## Finding the biaxial strain in the (0001) plane that gives AlTlSeS (R3m) a chosen mean nearest-neighbour distance

Using UPET with PET-OMat-S, we search for the biaxial strain in the (0001) plane at which AlTlSeS (R3m) reaches a mean nearest-neighbour distance of 2.7296 Å, within 0.0010 Å. Calculations are available only at the following settings: 0, +0.75, +1.5 and +2.25 %.

The first run, at 0 %, gives 2.7062 Å.
The value so far is too low. Since stretching a crystal usually moves its atoms apart, the next setting should lie on the side this indicates, so we try +0.75 %. It gives 2.7151 Å.
A straight line through the last two runs reaches the target at about +1.97 %. The nearest available setting is +2.25 %, which gives 2.7294 Å.
That is close enough to 2.7296 Å, and the search stops after three runs.